Progress on finding a wanted mean nearest-neighbour distance among crystals of space group Pm

Among 8 crystals of space group Pm, we look for a mean nearest-neighbour distance of 2.6966 Å within 0.0200 Å, running PET-OMat-S calculations in UPET for one candidate at a time. Below, we list the mean atomic mass of each candidate, available before the search.

| candidate | mean atomic mass (u) |
|---|---|
| Hg4SeS3 | 122 |
| Co3PdGe4 | 72 |
| MnFe3Co2Ni6 | 58 |
| SiGe5P8 | 46 |
| InCuAg4Sn2 | 106 |
| Al2GaInSbAs3 | 73 |
| Cs3K9In2As6 | 71 |
| Al5Ga3In2Sb10 | 90 |

Among crystals of space group Pm, a higher mean atomic mass mostly goes with a larger mean nearest-neighbour distance, according to earlier results. The search uses this to pick candidates.

1. The first candidate is Co3PdGe4, and its mean nearest-neighbour distance comes out at 2.3757 Å.
2. Too low. We therefore turn to InCuAg4Sn2, whose mean atomic mass is higher at 106 u, and obtain 2.8200 Å.
3. By linear estimate from the last two results, the target lies near a mean atomic mass of 97 u. The closest remaining candidate, Al5Ga3In2Sb10 at 90 u, gives 2.7092 Å.

This crystal is the one the search looks for, so it ends here.